The question was at which share of Ni replaced by Cu the volume per atom of LaNi5 (P6/mmm) reaches 14.8 Å³, within 0.1 Å³. We answered it with optB86b-vdW calculations in VASP 6.6.1. Only the settings 0, 40, 60, 80 and 100 % were available for the runs.

The first run, at 40 %, gave 14.5 Å³. The value was below the target. Since the direction was not yet known, we tried 60 % next and got 14.8 Å³. This was within the tolerance, so the search ended after two runs.